Which of 11 crystals that contain selenium has a density of 7.90 g/cm³, within 0.09 g/cm³? We calculate the density with r2SCAN in the unnamed code, one candidate at a time.

The mean atomic mass of the candidates is already available and is listed here.

| candidate | mean atomic mass (u) |
|---|---|
| Sr3SeS2 (P-3m1) | 68 |
| Pb4TeSe3 (R3m) | 149 |
| SrGeSe3 (R32) | 79 |
| Cd5Te2SeS2 (R3m) | 96 |
| Al4HgAs4Se (R3m) | 69 |
| MgCd3Se4 (R-3m) | 85 |
| Mg2Zn3SeS4 (I-4m2) | 45 |
| Ba2CdSe2F2 (P-4m2) | 83 |
| InSbTeSe (Ima2) | 111 |
| TiZnCu2Se2S2 (Ama2) | 58 |
| Mg3ZnSe4 (Cmmm) | 57 |

We can use what earlier results tell us about crystals that contain selenium. In these, the ones with a higher mean atomic mass mostly also have a higher density, and this steers the search. The search opens with MgCd3Se4, whose calculated density is 6.28 g/cm³. That is too low, so next we take a crystal with a higher mean atomic mass: InSbTeSe, whose mean atomic mass is 111 u. It gives 5.79 g/cm³. With InSbTeSe we ended up further from the target, contrary to the rule of thumb. Clearly mean atomic mass does not decide everything, and we continue. We are too low, which points to a crystal with a higher mean atomic mass. With 149 u, Pb4TeSe3 fits, and it gives 7.88 g/cm³. This crystal matches the target of 7.90 g/cm³, so the search ends after three runs.